The question is which of 12 crystals of space group Cm that contain carbon has a formation energy of 0.193 eV/atom, to within 0.020 eV/atom. The formation energy is calculated for one candidate at a time with GPAW at the LDA level.

Each candidate's mean atomic mass is known from the outset and appears in the table that follows.

| candidate | mean atomic mass (u) |
|---|---|
| SiGe3C | 51.6 |
| NbSiC2 | 36.3 |
| Si4Ge2C | 38.5 |
| Si3Ge6C | 53.2 |
| SiGe6C3 | 50.0 |
| GeSnC2 | 53.8 |
| Si10GeC | 30.5 |
| ZrSiC2 | 35.8 |
| GeSiC2 | 31.2 |
| Si7Ge8C | 49.4 |
| WMoC2S2 | 61.3 |
| Ge3C2 | 48.4 |

Which candidate to try is decided with reference to crystals of space group Cm that contain carbon, for which earlier work shows that a higher mean atomic mass is mostly accompanied by a higher formation energy.

1. For WMoC2S2, the first crystal calculated, the formation energy is 0.292 eV/atom.
2. Being too high, the result points towards a lower mean atomic mass. The choice falls on GeSnC2 (53.8 u), which gives 0.601 eV/atom.
3. Contrary to the rule of thumb, GeSnC2 has moved away from the target, and so the mean atomic mass cannot be the only factor. We carry on with the remaining candidates. As the result exceeds the target, the next candidate should have a lower mean atomic mass. ZrSiC2, with 35.8 u, yields −0.117 eV/atom.
4. The next candidate, SiGe6C3, has a higher mean atomic mass, namely 50.0 u, since the last result was too low. Its value is 0.446 eV/atom.
5. To lower the result, a candidate with a lower mean atomic mass is needed, and Si4Ge2C (38.5 u) is calculated next, giving 0.199 eV/atom.

As the value lies within the tolerance of the target, this crystal is the one sought, found after five runs.